Tuning the Fermi velocity of Al2NiRh (P4/mmm) by biaxial strain in the (001) plane

We looked for the biaxial strain in the (001) plane at which Al2NiRh (P4/mmm) has a Fermi velocity of 5.56 ×10⁵ m/s, to within 0.04 ×10⁵ m/s, using PBEsol in GPAW. The possible settings were -3.6, -2.4, -1.2 and 0 %, and runs were restricted to these.

The first run, at -2.4 %, gave 5.21 ×10⁵ m/s. The value was below the target. Since the direction was not yet known, we tried -1.2 % next and got 5.02 ×10⁵ m/s.

The last two runs, joined by a straight line, pointed to about -4.6 %. The next run was at -3.6 %, the nearest available setting, and gave 5.57 ×10⁵ m/s. The value was within the tolerance, so we stopped after three runs.